Here we look for the biaxial strain in the (001) plane at which the volume per atom of AlGa2BN4 (P-42m) equals 9.64 Å³, within 0.01 Å³, based on PBEsol calculations in VASP. Runs are available only at the following settings: 0, +0.75, +1.5 and +2.25 %.

A first run at 0 % yields 9.57 Å³. Going to +1.5 % is the natural next step, because the value is too low and stretching a crystal usually gives it more volume. The run at +1.5 % gives 9.71 Å³. A linear estimate from the last two runs points to about +0.75 %. The run is made at +0.75 %, the nearest available setting, and yields 9.64 Å³. That is within the tolerance of the target, so the search ends after three runs in total.